Which of the crystals that contain selenium has the band gap we need

To find which of 14 crystals that contain selenium has a band gap within 0.050 eV of 0.409 eV, I calculated the candidates in turn with PBEsol+U, using Quantum ESPRESSO.

Here is the volume per atom for each candidate, taken from earlier calculations:

| candidate | volume per atom (Å³) |
|---|---|
| ScCuSe2 (I-42d) | 23.865 |
| Cd4Se3S (P-43m) | 27.344 |
| AlCdSbSe (R3m) | 28.430 |
| Al3AuAs2Se2 (P-4m2) | 23.419 |
| MgZnSeS (P3m1) | 22.467 |
| Zn4Se3S (P-43m) | 21.747 |
| Zn3HgSe4 (P-4m2) | 23.914 |
| TlCuSe2 (I-42d) | 25.257 |
| Al3CuAs2Se2 (P-4m2) | 22.254 |
| Zn3CdSe4 (P-4m2) | 23.774 |
| MgZn3Se4 (P-4m2) | 23.310 |
| FeRuSe4 (P2/m) | 17.254 |
| Zn2BeSeS2 (P3m1) | 18.666 |
| Mg4ZnSe5 (I4/m) | 19.873 |

From what we already know about crystals that contain selenium, a smaller band gap usually comes with a larger volume per atom. That guided the next pick.

I began with Zn3HgSe4 and found a band gap of 0.474 eV. That was too high. I tried Cd4Se3S next, with a volume per atom of 27.344 Å³, which is larger, and found 0.547 eV. Cd4Se3S went the wrong way, contrary to what I expected from its volume per atom. So volume per atom is only part of the picture, and I continued. As the result exceeds the target, the next candidate should have a larger volume per atom. AlCdSbSe, with 28.430 Å³, yields 0.401 eV. That makes this the crystal I was after, matching 0.409 eV closely enough.